The task is to identify, among 8 crystals that contain strontium, a crystal whose formation energy equals −0.37 eV/atom within 0.06 eV/atom. Calculations are performed with PBE in VASP 6.6.1 for one candidate at a time. Earlier calculations provide the volume per atom for every candidate, and these values are collected in the table below.

```
candidate          volume per atom (Å³)
Sr2LaTaAs4 (C2/m)                 26.69
SrHf2PbO6 (Amm2)                  14.38
SrPd2Sb2 (I4/mmm)                 24.33
Sr3CdPtO6 (R-3c)                  14.71
SrRu2PbO6 (I-42m)                 12.46
SrCaIrO4 (I4mm)                   13.67
Sr2AlIn2Pb (P3m1)                 30.88
SrMn2P4 (Fddd)                    17.26
```

For crystals that contain strontium, earlier results indicate that a larger volume per atom mostly comes with a higher formation energy, so the next candidate is picked accordingly.

As the first candidate we take SrMn2P4. Its formation energy comes out at −0.59 eV/atom.

The result is below the target, so we continue with SrPd2Sb2, a candidate with a larger volume per atom (24.33 Å³), and obtain −0.74 eV/atom.

Contrary to the guiding rule, SrPd2Sb2 moved the result away from the target, indicating that more than the volume per atom is involved. We continue with the remaining candidates. Since the result lies below the target, we turn to a crystal with a larger volume per atom, namely Sr2LaTaAs4 at 26.69 Å³. It gives −0.97 eV/atom.

The result for Sr2LaTaAs4 moved away from the target, contrary to the rule of thumb, so the volume per atom is evidently not the only factor. The search continues nonetheless. To raise the value toward the target, a crystal with a larger volume per atom is chosen next: Sr2AlIn2Pb, at 30.88 Å³, which gives −0.35 eV/atom.

That agrees with the target of −0.37 eV/atom closely enough, so this is the crystal in question, and the search stops.